## The maximum zone-centre phonon frequency without LO shift of crystals of three elements: selecting a candidate with a desired value

The search covers 10 crystals of three elements, of which one with a maximum zone-centre phonon frequency without LO shift of 177 cm⁻¹, to within 20 cm⁻¹, is required. Each candidate is calculated individually with PBEsol in VASP.

For each candidate, the volume per atom has been determined in earlier calculations. These values are collected below.

| candidate | structure | volume per atom (Å³) |
|---|---|---|
| Ni2OsSi | Heusler | 11.69 |
| ZrHf3N4 | Pm-3m | 11.44 |
| Ca2MgS3 | P-3m1 | 20.65 |
| SnPbTe2 | P4/nmm | 32.33 |
| ZrHf3O8 | Amm2 | 10.87 |
| CsKS | P4/nmm | 34.70 |
| Sc2CdO4 | spinel | 12.93 |
| Si3Ge4Sn3 | R3m | 25.30 |
| Ca3SnO | Pm-3m | 21.84 |
| TbNiSb | half-Heusler | 20.60 |

In earlier results for crystals of three elements, the volume per atom and the maximum zone-centre phonon frequency without LO shift mostly move in opposite directions, those with a larger volume per atom having a lower maximum zone-centre phonon frequency without LO shift. This serves as a guide to the choice.

1. For Si3Ge4Sn3, the first candidate, the calculation yields 371 cm⁻¹.
2. This result is too high, so a crystal with a larger volume per atom is taken next: CsKS, with a volume per atom of 34.70 Å³. It gives 187 cm⁻¹.

This crystal thus satisfies the criterion, and the search ends here.